Screening crystals of space group R-3m for a target degree of spin polarisation near the Fermi level

This search identifies, among 15 crystals of space group R-3m, a crystal whose degree of spin polarisation near the Fermi level equals 98 % within 3 %, calculating one candidate at a time (r2SCAN, VASP). Geometries come from an earlier relaxation with PBEsol.

The table gives the known mean atomic mass of every candidate.

| candidate | mean atomic mass (u) |
|---|---|
| MnCo3 | 57.9 |
| TiOF | 27.6 |
| CoNiPt4Ru2 | 137.5 |
| FeCo | 57.4 |
| CoNi2Cu2 | 60.7 |
| CoIr | 125.6 |
| Mn3Fe4 | 55.5 |
| CoPd | 82.7 |
| MnGa2Pt4Re | 145.1 |
| In2Fe4Co | 73.1 |
| ScVAs2 | 61.4 |
| MnNiSe2 | 67.9 |
| ZrCrN2 | 42.8 |
| TiTaO4 | 48.8 |
| CrMoN2 | 44.0 |

Earlier results show that crystals of space group R-3m with a higher mean atomic mass mostly have a lower degree of spin polarisation near the Fermi level. The selection follows this trend.

First, In2Fe4Co is calculated: 41 %.

The result falls short of the target. Next is TiOF, with a lower mean atomic mass of 27.6 u, which yields 100 %.

With this result, the crystal matching 98 % is found.